**Finding the pressure that gives CaCO3 (Ama2) a chosen density**

We look for the pressure at which CaCO3 (Ama2) has a density of 2.83 g/cm³, within 0.02 g/cm³, using PET-OMat-S in UPET. The set of possible settings is limited to 0, 2.5, 5 and 10 GPa.

Our first run is at 0 GPa. It yields 2.59 g/cm³.

The current result is too low. We know that pressure raises the density, so we move to 5 GPa, and the value there is 2.83 g/cm³. The result lies within the tolerance, and the search is done after two runs.